For CrPO4 (Cmcm), where does the effective hole mass hit 2.165 mₑ, to within 0.010 mₑ, as we vary the biaxial strain in the (001) plane? We find out with r2SCAN in VASP. Now, runs can be done at -3, -1.5, 0, +1.5 and +3 %, but not at any other setting.

Beginning at 0 %, the result is 2.223 mₑ. We're too high, and we need a second point to see the trend, so we run at +3 %. The result is 2.132 mₑ.

A straight line through the last two runs reaches the target at about +1.9 %. The nearest setting we can use is +1.5 %, and it gives 2.164 mₑ. That is within the tolerance of the target, so the search stops here.